### TaNbVN3 (P3m1) and the pressure needed for a target lattice parameter c

To find where the lattice parameter c of TaNbVN3 (P3m1) comes to 16.0781 Å, within 0.0060 Å, we vary the pressure and calculate each setting with PBEsol in VASP 6.6.1. Each candidate setting must come from this list: 0, 2, 4, 6 and 8 GPa.

The search opens at 0 GPa with a result of 16.1335 Å.
The value so far is too high. Since pressure usually shortens the lattice parameters, the next run moves to 2 GPa, which gives 16.1041 Å.
A straight line through the last two runs reaches the target at about 3.8 GPa. The nearest available setting is 4 GPa, and it gives 16.0748 Å.
That meets the target of 16.0781 Å within the tolerance, so no further runs are needed.